## Hf3P2S3 (P-62m): search over share of S replaced by Se for a target formation energy

Target for Hf3P2S3 (P-62m): a formation energy of -1.0172 eV/atom, within 0.0200 eV/atom. I change the share of S replaced by Se and calculate each setting with PBE in VASP 6.6.1. For this, I am restricted to runs at 0, 33.3, 66.7 and 100 %.

At 66.7 % the result is -0.9717 eV/atom. Too high. With a single point I cannot tell the direction, so I tried 100 % as well and got -0.8915 eV/atom. The last two runs, joined by a straight line, point to about 48 %. The closest I can take is 33.3 %, which gives -1.0517 eV/atom. I found no setting that works. Between the adjacent settings 33.3 % and 66.7 % the result passes through -1.0172 eV/atom, but neither run is within tolerance. The nearer one is 33.3 % at -1.0517 eV/atom. Drawing a straight line between the two results, I would expect the target at roughly 48 %.

I list every run so far below, in the order in which it was made.

<table>
<tr><th>share replaced (%)</th><th>formation energy (eV/atom)</th></tr>
<tr><td>66.7</td><td>-0.9717</td></tr>
<tr><td>100</td><td>-0.8915</td></tr>
<tr><td>33.3</td><td>-1.0517</td></tr>
</table>